# A crystal with a target minimum direct gap from a set of crystals that contain nitrogen

Which of 12 crystals that contain nitrogen has a minimum direct gap of 0.966 eV within 0.100 eV is determined by LDA calculations in VASP, one candidate at a time.

Known values of the mean atomic mass for the candidates:

| candidate | mean atomic mass (u) |
|---|---|
| Y2AlGa2N5 (R3m) | 41.43 |
| ZrSi4GeN8 (R3m) | 27.73 |
| GaB2PN2 (P3m1) | 25.06 |
| ScAlN2 (R3m) | 24.99 |
| ZnSiN2 (Pna2_1) | 30.37 |
| GaBAsN (P-6m2) | 42.37 |
| YSc2In2N5 (I4mm) | 47.85 |
| Sc2InN3 (P3m1) | 41.13 |
| YAlIn2N4 (P2/m) | 50.19 |
| ScAl2BN4 (P3m1) | 20.72 |
| AlBN2 (Pm) | 16.45 |
| YScIn2N4 (P2/m) | 52.44 |

The choice is guided by earlier results for crystals that contain nitrogen: where the mean atomic mass is higher, the minimum direct gap is mostly smaller.

First, AlBN2 is calculated: 3.088 eV. Too high, so we move to a higher mean atomic mass: Sc2InN3, with 41.13 u, gives 1.820 eV. The value is above the target. A candidate with a higher mean atomic mass, YAlIn2N4 at 50.19 u, gives 0.967 eV. With the target of 0.966 eV met within tolerance, this crystal ends the search. In total, three runs were made.